## Finding the pressure that gives Ga2Au (antifluorite) a chosen volume per atom

For Ga2Au (antifluorite), the question is which pressure brings the volume per atom to 19.209 Å³ within 0.100 Å³. Calculations with MACE-MPA-0 in MACE 0.3.16 were used to find out. It should be said that runs could only be carried out at 0, 2.5, 5 and 10 GPa, and no intermediate settings were considered.

I started at 0 GPa, which gives 19.912 Å³.

It is known that pressure lowers the volume per atom. As the result up to this point was too high, this pointed towards 2.5 GPa, which gave 19.254 Å³.

This lies close enough to the target of 19.209 Å³, and the search was therefore stopped after two runs.